Which strain along [010] under uniaxial stress gives the density we want for TaVCr3N5 (Cm)

Goal: find the strain along [010] under uniaxial stress that brings the density of TaVCr3N5 (Cm) to 8.415 g/cm³, give or take 0.007 g/cm³. Method: MACE-MPA-0, code: MACE. Runs are possible only at 0, +1.2, +2.4 and +3.6 %.

A first calculation at 0 % yields 8.520 g/cm³. The value so far is too high. Since stretching a crystal usually lowers its density, the next setting to try is +1.2 %, which gives 8.469 g/cm³.

A linear estimate from the last two runs points to about +2.5 %. We run at the closest available setting, +2.4 %, and get 8.419 g/cm³. That is within the tolerance, so the search ends here.